### CdCu2SiTe4 (I-42m): setting the volume per atom by pressure

The question is which pressure brings the volume per atom of CdCu2SiTe4 (I-42m) to 25.69 Å³, within 0.10 Å³. Calculations with PBEsol in GPAW answer it. The available settings are 0, 2, 4 and 8 GPa. No others can be run.

At 0 GPa, the first result is 27.22 Å³. The value so far is too high. It is known that pressure lowers the volume per atom. This points to 2 GPa. The run there gave 26.36 Å³. A straight line through the last two results points to roughly 3.6 GPa. The next run uses 4 GPa, the nearest setting. It yields 25.62 Å³. This is within the tolerance. The search ends.